I looked among 9 crystals that contain calcium for a maximum zone-centre phonon frequency without LO shift of 425.52 cm⁻¹, within 20.00 cm⁻¹. The maximum zone-centre phonon frequency without LO shift was calculated for one candidate after another, with SevenNet-0 in SevenNet 0.13.0. The table below lists the bulk modulus of each candidate, taken from earlier calculations.

| candidate | structure | bulk modulus (GPa) |
|---|---|---|
| Ca2PbBr6 | P-3m1 | 32 |
| CaNbO3 | cubic perovskite | 179 |
| Sr2CaO3 | P-3m1 | 86 |
| CaLi2MgP2O8 | P-3 | 86 |
| Ca2ZnCl2O2 | I4/mmm | 63 |
| CaPt6B2 | P6/mmm | 159 |
| Ca3SnO | Pm-3m | 53 |
| CaYSbS | P4/mmm | 52 |
| BaCaV2O6 | P4/mmm | 146 |

I relied on a trend seen in earlier results for crystals that contain calcium: where the bulk modulus is higher, the maximum zone-centre phonon frequency without LO shift is mostly higher as well.

My first calculation was for CaPt6B2. The result is 564.61 cm⁻¹. Too high, so I looked for a lower bulk modulus and took BaCaV2O6 (146 GPa). The result is 568.41 cm⁻¹. Here the result for BaCaV2O6 went against the rule of thumb, away from the target. Since the bulk modulus does not settle it, the search continues. Since the result is too high, the next candidate has a lower bulk modulus. I chose Sr2CaO3 (86 GPa), which gives 418.17 cm⁻¹. This is the crystal sought, with a value that matches 425.52 cm⁻¹ within the tolerance.